For AlAgO2 (P6_3/mmc), which strain along [0001] under uniaxial stress gives a density of 6.051 g/cm³, to within 0.006 g/cm³? Calculations with MS-PBEl, run in VASP 6.6.1, will tell us. Calculations are possible at 0, +1, +2 and +3 %, but not at any setting in between.

Starting at +2 %, we obtain 6.092 g/cm³.

Our value is too high. It is known that stretching a crystal usually lowers its density, so the search continues with +3 %. This gives 6.048 g/cm³.

The target of 6.051 g/cm³ is met within the tolerance, and the search ends here.